## Finding the biaxial strain in its plane that gives ReWSe4 (single layer) the wanted work function

Here's the question: at which biaxial strain in its plane does the work function of ReWSe4 (single layer) reach 4.754 eV, to within 0.008 eV? We answer it with PBEsol calculations in VASP. The runs available to us cover 0, +1.2, +2.4 and +3.6 %, and nothing in between.

At +1.2 %, the first calculation comes out at 4.738 eV.
Lower than we want. A single run can't show the direction, so we take +3.6 % next and get 4.832 eV.
With the target somewhere between +1.2 % and +3.6 %, we pick +2.4 % between them, and the result is 4.777 eV.
No available setting works. The target of 4.754 eV lies between the results for +1.2 % and +2.4 %, two neighbouring settings, yet both miss the tolerance. Of the two, +1.2 % is closest with 4.738 eV. Drawing a line between them, we would hit the target near +1.7 %.